# Finding the biaxial strain in the (001) plane that gives ZrGeO4 (I4_1/a) the wanted band gap

Using VASP with TPSS, I searched for the biaxial strain in the (001) plane at which the band gap of ZrGeO4 (I4_1/a) comes to 4.09 eV, within 0.02 eV. The geometries used here were relaxed with HSE06 first. For this check, the available settings are -1.5, -0.75, 0, +0.75 and +1.5 %, so the answer has to come from one of those.

Starting at +1.5 % gives 4.02 eV. First run: an extreme setting, and the value is too low. There is nothing further out in that direction, so the search moves the other way. +0.75 % gives 4.14 eV. Between +0.75 % and +1.5 % there is no other setting, and the target of 4.09 eV sits between their results. Neither is within the tolerance. The nearer one is +0.75 %, giving 4.14 eV. Drawing a straight line between the two gives about +1.06 % for the target.